We looked for a maximum zone-centre phonon frequency without LO shift of 402 cm⁻¹, within 6 cm⁻¹, among 8 crystals that contain germanium. One candidate at a time was calculated with r2SCAN in the unnamed plane-wave code.

The table below lists the mean nearest-neighbour distance of each candidate, taken from earlier calculations.

```
candidate           mean nearest-neighbour distance (Å)
SiGe3 (P3m1)                                     2.4186
Cu2HgGeS4 (I-42m)                                2.3044
Ge2Se3S (C2)                                     2.3034
GeN2 (Pa-3)                                      1.6387
Ge3Sb4 (P6_3/m)                                  2.6978
ZnAg2GeTe2Se2 (P1)                               2.5253
RuMoGe (P-6m2)                                   2.5631
TiTaSi2Ge2 (F222)                                2.5732
```

Among crystals that contain germanium, a larger mean nearest-neighbour distance mostly goes with a lower maximum zone-centre phonon frequency without LO shift, according to earlier results. We use this to guide the search.

We started with RuMoGe, which gave 288 cm⁻¹. Since the value was below the target, we chose a crystal with a smaller mean nearest-neighbour distance. The choice was SiGe3, at 2.4186 Å, which gave 399 cm⁻¹. It is therefore the crystal that was looked for. The search required two runs.